## Finding the pressure that gives Zr2HfNb2N5 (R3m) a wanted density

Here we search for the pressure that gives Zr2HfNb2N5 (R3m) a density of 9.399 g/cm³, within 0.020 g/cm³, using PBE in the unnamed code. The choice is limited to 0, 4, 8, 12 and 16 GPa, the only settings at which runs can be made.

We start at 4 GPa and get 9.034 g/cm³. So far the result is too low. We know that pressure raises the density, so we move to 12 GPa and get 9.273 g/cm³. A linear estimate from the last two runs points to about 16.2 GPa, so we run at 16 GPa, the closest setting, and get 9.386 g/cm³. That is close enough to the target of 9.399 g/cm³, and we are done after three runs.

Here are all the runs from this text, in the order they were carried out.

| pressure (GPa) | density (g/cm³) |
|---|---|
| 4 | 9.034 |
| 12 | 9.273 |
| 16 | 9.386 |